The aim is to find, among 16 crystals that contain arsenic, one whose density equals 4.8 g/cm³ within 0.1 g/cm³. Candidates are calculated one at a time with PBEsol, using Quantum ESPRESSO.

Below, each candidate is listed with its known mean atomic mass.

| candidate | mean atomic mass (u) |
|---|---|
| Cd3HgAs8 (C222) | 95 |
| BAsO4 (I-4) | 25 |
| MgCdAsI (R3m) | 85 |
| Ta3Al3As8 (P-6) | 87 |
| Al2GaInAs3P (Pm) | 62 |
| B3AsN4 (P-43m) | 20 |
| Au3AsS4 (I-42m) | 99 |
| Al3B2As3P2 (R3m) | 39 |
| Mg2CdAsP (Pmm2) | 53 |
| AlGaIn2SbAs3 (Cm) | 84 |
| Al2Ga2SbAs3 (Pm) | 67 |
| B2AsN (P3m1) | 28 |
| B3AsN2 (I-4m2) | 23 |
| SbAs3 (Pm) | 87 |
| Al2BAsP2 (P3m1) | 34 |
| Na2Mn2AsP (P4mm) | 44 |

Earlier results for crystals that contain arsenic link a higher mean atomic mass to a higher density in most cases, and the candidates are chosen accordingly.

1. As the first candidate, B3AsN2 has a density of 4.6 g/cm³.
2. To raise the result, we select B2AsN, with a higher mean atomic mass of 28 u. Its value is 4.7 g/cm³.

It is the crystal that was looked for, and the search ends here.